Searching among crystals of space group I-4m2 for a prescribed elastic constant C44

Which of 11 crystals of space group I-4m2 has an elastic constant C44 of 43.58 GPa, within 4.00 GPa, is examined here with r2SCAN in the unnamed plane-wave code, the elastic constant C44 being calculated for one candidate at a time.

Values of the volume per atom are available from earlier calculations for all candidates and are collected in the table below.

| candidate | volume per atom (Å³) |
|---|---|
| In2CuBiSe2 | 28.85 |
| HfPtRuSi2 | 15.38 |
| In2CuSbSe2 | 27.96 |
| ZrHfSe4 | 26.79 |
| Zr2Mo2CN | 14.41 |
| CuAg2Sn | 17.33 |
| AlGa2N3 | 11.05 |
| ZrHfSi2O8 | 10.86 |
| LiIn2BiS2 | 27.31 |
| In2CuAsSe2 | 25.89 |
| LaNbSi2O8 | 11.87 |

Earlier results indicate that, within crystals of space group I-4m2, the elastic constant C44 mostly falls as the volume per atom rises: those with a larger volume per atom have a lower elastic constant C44. The search was directed on this basis.

The first candidate is In2CuAsSe2, for which an elastic constant C44 of 33.29 GPa is obtained.

The result lies below the target. Accordingly, CuAg2Sn, whose volume per atom of 17.33 Å³ is smaller, is calculated next and gives 33.50 GPa.

The value is too low, and HfPtRuSi2, having a smaller volume per atom of 15.38 Å³, is therefore examined. It gives 77.39 GPa.

After three runs, the search was concluded without a match. A volume per atom between 15.38 Å³ and 17.33 Å³ is indicated for the sought crystal by the guiding rule and the data collected, but no untried candidate lies within that range. The nearest result was that of CuAg2Sn, 33.50 GPa.